We looked for a crystal with a work function of 2.71 eV, give or take 0.06 eV, among 10 films that contain carbon. Candidates were calculated one by one with PBEsol in CP2K 2026.2.

The mean nearest-neighbour distance of every candidate is already known from earlier calculations:

```
candidate        crystal structure                    film  mean nearest-neighbour distance (Å)
HfTi2CN2(010)                 Immm                   4.4 Å                               2.1061
Ta2NbC3(001)                  Immm                  14.3 Å                               2.1701
MoC(110)               zinc blende                  14.8 Å                               1.9985
Si2GeC(11-20)                  R3m                   6.8 Å                               2.0126
Si3Ge4Sn2C(010)               Imm2                   4.0 Å                               2.4432
Nb2CN(10-10)                 P-3m1                  10.4 Å                               2.1666
LaYC(11-20)                      –  7 Å, La at the surface                               2.3518
Ti2CN(110)                  P4/mmm                   8.5 Å                               2.0595
TiNbC2(110)                 P4/mmm                   4.4 Å                               2.1200
YScC(11-20)                      –  7 Å, Sc at the surface                               2.1946
```

The choice is guided by earlier results for films that contain carbon, where the work function is mostly smaller when the mean nearest-neighbour distance is larger.

First up is HfTi2CN2(010). Its work function comes out at 2.80 eV.

The result is above the target, so the next candidate should have a larger mean nearest-neighbour distance. TiNbC2(110), with 2.1200 Å, comes out at 3.69 eV.

That went the wrong way: TiNbC2(110) is further from the target, which shows that the mean nearest-neighbour distance doesn't decide everything. We carry on. Since that is too high, we pick LaYC(11-20), whose mean nearest-neighbour distance is larger at 2.3518 Å. Its result is 2.28 eV.

The result is below the target, so the next candidate should have a smaller mean nearest-neighbour distance. YScC(11-20), with 2.1946 Å, comes out at 2.72 eV.

That fits, so the search stops with this crystal.